Below, the pressure is varied for YTaO4 (P-4m2) until its lattice parameter a lies within 0.0010 Å of 3.5898 Å. The calculations were done in MACE with MACE-MPA-0. Results can be looked up for the settings 0, 2, 4 and 6 GPa, but not for any intermediate setting.

The search begins with a run at 0 GPa. The result is 3.5997 Å.

Given that the value is too high and that pressure usually shortens the lattice parameters, the appropriate next setting is 4 GPa. It yields 3.5793 Å.

A linear estimate from the last two runs puts the target near 1.9 GPa. We use the closest available setting, 2 GPa, and get 3.5892 Å.

This meets the target within the tolerance. In total the search took three runs.